# Screening crystals of space group Cmc2_1 by volume per atom

Among 14 crystals of space group Cmc2_1, I looked for one with a volume per atom of 27.73 Å³, within 0.60 Å³. I calculated the volume per atom with PET-OMAD-S in UPET, one candidate at a time. The mean atomic mass of each candidate was already known. I list it below.

| candidate | mean atomic mass (u) |
|---|---|
| Ga3AsN2 | 52 |
| Ti2N2O | 28 |
| Al3PN2 | 23 |
| HfSi2C3 | 45 |
| Mg2CdSeS2 | 51 |
| Ga3AsP2 | 58 |
| Ga2InN3 | 49 |
| Ga2InAs3 | 80 |
| MgCd2Se3 | 81 |
| Ga2InP3 | 58 |
| Cd3TeS2 | 88 |
| ZrHf2AlN | 98 |
| InB2N3 | 30 |
| WP2 | 82 |

For crystals of space group Cmc2_1, the earlier data suggest a pattern: the mean atomic mass and the volume per atom mostly rise together. So when I needed a larger volume per atom, I looked at candidates with a higher mean atomic mass. I calculated HfSi2C3 first. The result was 11.78 Å³. To bring the value up, I turned to a crystal with a higher mean atomic mass. That was Cd3TeS2, at 88 u, which gave 27.53 Å³. The value is close enough to 27.73 Å³, so this crystal is the one I wanted, found after two runs.